For ZrHfO4 (Pc), the strain along [010] under uniaxial stress that gives a density of 8.310 g/cm³ within 0.006 g/cm³ is determined with PBEsol, using GPAW. Calculations can be carried out at 0, +0.8, +1.6 and +2.4 % and at no other settings.

A first run is made at 0 % and gives 8.322 g/cm³. Because stretching a crystal usually lowers its density, and the value so far is too high, the search was moved to +0.8 %. A value of 8.291 g/cm³ was found. 8.310 g/cm³ is bracketed by the results for 0 % and +0.8 %, two neighbouring settings, but neither result is within the tolerance, so no setting is found. The nearest result, 8.322 g/cm³, was obtained for 0 %. Interpolation along a straight line between the two gives about +0.31 %.